Among 11 crystals that contain phosphorus, we look for one with a minimum direct gap of 2.327 eV ± 0.100 eV. Candidates are calculated one by one with HSE06 in the unnamed code. The geometries come from a prior relaxation with r2SCAN.

The mean atomic mass of each candidate is known in advance and given below.

```
candidate     structure  mean atomic mass (u)
Li3PS4            I-42m                  22.5
Y4PIO4             C2/m                  57.7
MgCdPb2P4           I-4                  84.4
Ag3PS4            I-42m                  60.4
GaIn5SbP5          Pmm2                  76.7
Ga2BP3           Cmc2_1                  40.5
SiBPN4               R3                  18.0
MgPbAsP      I2_12_12_1                  84.4
Cd2Ge2Sb3P           C2                  95.8
GaP         zinc blende                  50.3
SrCdSn2P4           I-4                  70.2
```

Among crystals that contain phosphorus, a higher mean atomic mass has mostly gone with a smaller minimum direct gap in earlier results, and the search uses this.

1. The search starts with SiBPN4, which yields 6.107 eV.
2. The result lies above the target. A crystal with a higher mean atomic mass comes next, SrCdSn2P4 (70.2 u), and gives 0.984 eV.
3. Drawing a straight line through the last two points gives a mean atomic mass of about 56.5 u for the target. Y4PIO4, with 57.7 u, is the nearest remaining candidate and gives 1.364 eV.
4. The last two results, joined by a straight line, point to a mean atomic mass of roughly 26.0 u. Among those left, Li3PS4 is closest at 22.5 u, and its result is 4.031 eV.
5. A straight line through the two latest results reaches the target at a mean atomic mass near 45.0 u. Ga2BP3 has the closest mean atomic mass of the remaining crystals, 40.5 u, and yields 2.283 eV.

This is the crystal the search was looking for. It took five runs.